The target is a density of 6.975 g/cm³, with a tolerance of 0.300 g/cm³, and the candidates are 10 crystals of space group P-6m2. Their density is calculated individually with PBE in GPAW.

The table below gives the known mean atomic mass of every candidate.

<table>
<tr><th>candidate</th><th>mean atomic mass (u)</th></tr>
<tr><td>TaW4CN4</td><td>98</td></tr>
<tr><td>TaInS2</td><td>90</td></tr>
<tr><td>InNi3Bi</td><td>100</td></tr>
<tr><td>HfAlW</td><td>130</td></tr>
<tr><td>Ti2P4Te</td><td>50</td></tr>
<tr><td>TiNbSi2</td><td>49</td></tr>
<tr><td>Ti7Nb2</td><td>58</td></tr>
<tr><td>In6GeS</td><td>99</td></tr>
<tr><td>Cr3Fe3Bi2</td><td>93</td></tr>
<tr><td>Be3InBi2P</td><td>84</td></tr>
</table>

In earlier results for crystals of space group P-6m2, the mean atomic mass and the density mostly rise together, a higher mean atomic mass corresponding to a higher density. This trend directs the search.

The first candidate is Cr3Fe3Bi2, whose density comes out as 9.627 g/cm³.

Being above the target, the result points to a crystal with a lower mean atomic mass. For TaInS2, with 90 u, the calculation gives 6.972 g/cm³.

Since this crystal matches the target of 6.975 g/cm³, the search concludes with it.